**Tuning the band gap of SrF2 (fluorite) by biaxial strain in the (110) plane**

This study addressed the biaxial strain in the (110) plane required for a band gap of 8.91 eV in SrF2 (fluorite), within 0.01 eV. The band gap was calculated with HSEsol using VASP. Prior to these calculations, the structures were relaxed with PBEsol. Only the settings -0.5, 0, +0.5 and +1 % were available for the calculations.

At 0 %, the initial run resulted in 8.99 eV. The result exceeded the target. Since one run could not indicate the direction, a further run followed at -0.5 %, which gave 9.01 eV. Since the last change led away from the target, we reversed the direction to +1 % and obtained 8.91 eV. The target of 8.91 eV was thus met within the tolerance, and no further runs were made.